# MgZn2CdO4 (P3m1): the biaxial strain in the (0001) plane required for a prescribed mean nearest-neighbour distance

The aim was to find the biaxial strain in the (0001) plane that brings the mean nearest-neighbour distance of MgZn2CdO4 (P3m1) to 2.0143 Å, within a tolerance of 0.0007 Å, on the basis of MACE-MPA-0 calculations carried out in MACE. Runs can be carried out only at -1.5, -0.75, 0, +0.75 and +1.5 %, with no intermediate settings.

We began at −1.5 %, which yields 2.0122 Å. It is known that stretching a crystal usually moves its atoms apart. As the value reached so far is too low, the search moves to the side this points to, where 0 % gives 2.0191 Å. According to a linear estimate from the last two runs, the target is reached at about −1.04 %. At −0.75 %, the closest available setting, we find 2.0158 Å. The target of 2.0143 Å lies between the results for the neighbouring settings −1.5 % and −0.75 %, but neither result is within the tolerance. The closer of the two is −0.75 %, with 2.0158 Å, and a straight line between the two results reaches the target at about −1.06 %.